Here we search among 12 crystals that contain calcium for an effective electron mass of 0.199 mₑ. A result within 0.020 mₑ counts as a match. We calculate the candidates one after another with r2SCAN in VASP. The following table gives one value per candidate: its minimum direct gap, as found in earlier calculations.

| candidate | minimum direct gap (eV) |
|---|---|
| Ca3HfTi2O9 (P-3m1) | 3.0 |
| RbCa4AsO3 (P-6m2) | 2.1 |
| CaHfAl2O6 (R32) | 4.5 |
| CaBe3O4 (I-42m) | 5.7 |
| CaHf2PbO6 (Amm2) | 3.9 |
| CaGaGeH (P3m1) | 1.4 |
| Ca2ZrSnO6 (I4/m) | 4.9 |
| CaTaNO2 (P4/mmm) | 0.9 |
| CaMg2AsP (P3m1) | 2.7 |
| CaMgC2O6 (R-3) | 6.2 |
| SrCa2SbN (P4/mmm) | 0.6 |
| SrCa2AsN (P4/mmm) | 0.7 |

Among crystals that contain calcium, a larger minimum direct gap mostly goes together with a larger effective electron mass, as earlier results show. This gives us a useful hint for choosing the next candidate.

The first candidate is CaGaGeH. Its effective electron mass comes out as 0.271 mₑ.

To bring the value down, a crystal with a smaller minimum direct gap is needed. CaTaNO2, with a minimum direct gap of 0.9 eV, gives 0.396 mₑ.

The result for CaTaNO2 does not follow the rule of thumb and moves away from the target. So we should not rely on the minimum direct gap alone. The search continues. Since the value exceeds the target, the next candidate should have a smaller minimum direct gap. The calculation for SrCa2SbN, whose minimum direct gap is 0.6 eV, gives 0.200 mₑ.

Because this result is within the tolerance, this crystal is the one we were looking for.